Which of 11 crystals that contain zirconium has a volume per atom of 10.28 Å³, within 0.50 Å³? We calculate the volume per atom one candidate at a time with PBE in the unnamed plane-wave code.

The table below gives the known mean atomic mass of every candidate.

```
candidate   structure  mean atomic mass (u)
ZrTi2O           Cmmm                 50.74
Cs2ZrI2F4      P4/mmm                 76.32
Zr2TiO6         P-3m1                 36.26
ZrTiV2Si4        Pmm2                 44.16
CaZr2SnS6      P4/mmm                 53.36
ZrHf          WC type                134.86
Zr3TiAl3Si         Pm                 53.82
ZrHfTi2Re8       P3m1                154.59
ZrGeO4           P2/c                 37.98
ZrWN2O2            Cm                 55.85
Zr2Hf2N3          R3m                 83.06
```

Among crystals that contain zirconium, a higher mean atomic mass has mostly gone with a larger volume per atom in earlier results. We use this to pick candidates.

Starting with ZrTi2O, we obtain a volume per atom of 14.95 Å³. To bring the value down, the search moves to a lower mean atomic mass and takes ZrGeO4 (37.98 u), which gives 12.69 Å³. The value is above the target. The next candidate should have a lower mean atomic mass. Zr2TiO6 has 36.26 u, and it gives 10.59 Å³. The search ends here, since this crystal is the one that matches 10.28 Å³.